Matching a target change in volume per atom within point defects in crystals that contain nitrogen

Goal: one of 14 point defects in crystals that contain nitrogen with a change in volume per atom of 5.56 %, within 0.20 %. Candidates are calculated singly with PET-MAD-S 1.6 in UPET. From earlier calculations I already have the distance to the site's neighbours for every candidate:

| candidate | crystal structure | defect | mean distance to neighbours (Å) |
|---|---|---|---|
| Nb4WCN4 | P3m1 | P-doped, cell of 40 atoms | 2.35 |
| WMoN2 | P3m1 | 25% Sn | 2.66 |
| Ga4In2As3N3 | Cm | 11.1% S | 2.52 |
| Sc3GaInN5 | Cm | Zr-doped, cell of 30 atoms | 2.22 |
| Ti3Nb2CN4 | Cm | 25% Ta | 2.19 |
| Zr3N2 | R-3c | 16.7% Pb | 2.64 |
| Hf6CN5 | P2/m | 8.33% Sb | 2.37 |
| WN | wurtzite | B-doped, cell of 36 atoms | 2.42 |
| TaNb2N3 | P-6m2 | Bi-doped, +1.5% biaxial strain in the (0001) plane, cell of 24 atoms | 2.43 |
| Hf4CN3 | Pm-3m | B-doped, cell of 32 atoms | 2.29 |
| Al4PN3 | P3m1 | S-doped, cell of 32 atoms | 2.29 |
| Ta3N5 | Cmcm | V-doped, cell of 48 atoms | 2.08 |
| NbCrN | P4/nmm | 25% Cu, −1.2% biaxial strain in the (001) plane | 2.17 |
| GaInN2 | Cm | Si-doped, cell of 36 atoms | 1.81 |

Among point defects in crystals that contain nitrogen, a larger distance to the site's neighbours has mostly gone with a larger change in volume per atom in earlier results, and this guides my choice.

For B-doped Hf4CN3, the first candidate, the change in volume per atom comes out as 0.87 %. That is too low, so I take a crystal with a larger distance to the site's neighbours next: WMoN2 with 25% Sn, whose distance to the site's neighbours is 2.66 Å. It gives 6.88 %. The result is above the target. Next is Bi-doped TaNb2N3, with a smaller distance to the site's neighbours of 2.43 Å, which gives 2.10 %. From the last two results, a linear estimate puts the target at a distance to the site's neighbours of about 2.60 Å. Among the remaining crystals, Zr3N2 with 16.7% Pb is closest with 2.64 Å. It gives 5.53 %. This crystal meets the target, and I end the search.